We have 15 films that contain iron and want the one whose net spin moment per atom is 1.24 μB, within 0.07 μB. Each candidate gets its own PBE calculation in GPAW, one after another. The earlier calculations give us the density of states near the Fermi level of every candidate, as the table shows:

| candidate | crystal structure | film | DOS within 0.2 eV of the Fermi level (states/eV per atom) |
|---|---|---|---|
| Fe3Sb4As2(010) | – | 10 Å, As at the surface | 0.782 |
| MnFe6(100) | C2/m | 13.3 Å | 1.053 |
| TiFeSb4(100) | I422 | 6.6 Å | 0.854 |
| FeBC(10-10) | P6_3mc | 9.4 Å | 0.479 |
| MnFeTe2(10-10) | P-3m1 | 3.6 Å | 0.922 |
| FeSbO4(110) | I4_1md | 4.7 Å | 0.200 |
| FeNiB2(010) | Amm2 | 7.3 Å | 0.561 |
| Fe3C2(110) | I4/mmm | 4.0 Å | 0.653 |
| Fe2CoNiB2(110) | Fmm2 | 3.6 Å | 0.840 |
| LaMnFeGe2(100) | I-4m2 | 6.2 Å | 0.727 |
| FeTe(10-10) | NiAs type | 7.1 Å | 1.287 |
| AlFe3(110) | Fm-3m | 8.1 Å | 1.003 |
| FeNi3(111) | Cu3Au type | 6.1 Å | 0.981 |
| FeCoB2(100) | Pmn2_1 | 9.0 Å | 0.619 |
| Fe2CoRh(001) | Cmcm | 8.3 Å | 0.767 |

So, going by earlier results for films that contain iron, a higher density of states near the Fermi level mostly means a larger net spin moment per atom, and that is how the candidate is chosen.

The first calculation is for FeCoB2(100), and the result is 0.30 μB. Since that is too low, AlFe3(110), with a higher density of states near the Fermi level of 1.003 states/eV per atom, is next. Result: 1.66 μB. Following a straight line through the last two results lands at a density of states near the Fermi level near 0.884 states/eV per atom. TiFeSb4(100), at 0.854 states/eV per atom, is the nearest remaining match, and it gives 0.26 μB. Drawing a straight line through the last two points, the target should sit near a density of states near the Fermi level of 0.958 states/eV per atom. The closest remaining candidate is FeNi3(111), at 0.981 states/eV per atom, which gives 1.26 μB. This is the one we wanted, and the search ends after four runs.